Which of these 13 crystals of space group C2/m has a formation energy of -0.327 eV/atom, to within 0.080 eV/atom? To find out, we calculate the formation energy for one candidate at a time, using PBE in SIESTA.

Before we begin, it helps to look at the volume per atom of each candidate. The values come from earlier calculations and are shown below.

```
candidate   volume per atom (Å³)
Ga2Pt3Sb2                 20.654
Hf4ZnAl6Ag                17.422
Sr2InSbN4                 15.225
VMn3O8                     9.579
Li3Cu2Cl5                 19.972
Cu2P2O7                   11.418
HfTi3N4                   10.272
Al5Cu4Au                  14.995
Hf3NbO8                   12.616
Li2IrO3                   13.396
Li5NbO5                    9.977
Y2Sc2AlN5                 12.419
Zr2Nb2ReW                 19.230
```

When we choose among the candidates, a pattern from earlier results helps. In crystals of space group C2/m, those with a larger volume per atom mostly also have a higher formation energy. First we take HfTi3N4, for which the formation energy is -1.920 eV/atom. Since the value is too low, a crystal with a larger volume per atom is chosen next. This is Hf4ZnAl6Ag, with 17.422 Å³, and it gives -0.399 eV/atom. We can stop here: this crystal meets the target of -0.327 eV/atom.